At which pressure does Ga2InAsP2 (P3m1) have a lattice parameter c of 9.6908 Å, to within 0.0100 Å? Calculations with r2SCAN in VASP are used to answer this. Runs are possible only at the following settings: 0, 2, 4 and 6 GPa.

The first run, at 2 GPa, gives 9.8134 Å. At present the value is too high. Physics tells us that pressure usually shortens the lattice parameters, so 4 GPa comes next. Its result is 9.7475 Å.

Following a linear estimate from the last two results, the target lies near 5.7 GPa, so the next run is at 6 GPa. It gives 9.6895 Å. Here the result falls within the tolerance around the target 9.6908 Å, and the search ends.